Calculations with HSE06 in VASP, one candidate at a time, are to find which of 13 crystals that contain tin has a band gap of 1.22 eV within 0.05 eV. Before these calculations, the structures were relaxed with rev-vdW-DF2.

Already known for each candidate is the mean atomic mass, listed as follows.

| candidate | structure | mean atomic mass (u) |
|---|---|---|
| MgSnS2 | P4mm | 51.8 |
| CdSnS2 | P4mm | 73.8 |
| ZrSn4Se2S8 | P3m1 | 65.4 |
| TiSn2Se3S3 | P3m1 | 68.7 |
| CdSnSe2 | P4mm | 97.3 |
| Sn5Te4Se6 | P3m1 | 105.2 |
| SnPbO2 | P4mm | 89.5 |
| GeSnS2 | P1 | 63.9 |
| CdSnTe2 | P4mm | 121.6 |
| ZrSn3S8 | Pm | 58.7 |
| Sn6Se5S | Amm2 | 94.9 |
| GeSnSe2 | Pmn2_1 | 87.3 |
| MoSn2Se6 | C2/m | 89.7 |

Among crystals that contain tin, a higher mean atomic mass has mostly come with a smaller band gap in earlier results, which guides the selection.

1. The first candidate is GeSnSe2, with a band gap of 0.86 eV.
2. Since the result is too low, CdSnS2 is taken next, with its lower mean atomic mass of 73.8 u. It gives 0.00 eV.
3. Against expectation from the mean atomic mass, the result for CdSnS2 lies further from the target. Further candidates follow. Since the result is too low, MgSnS2 is taken next, with its lower mean atomic mass of 51.8 u. It gives 1.23 eV.

This crystal is therefore the one sought, found after three runs.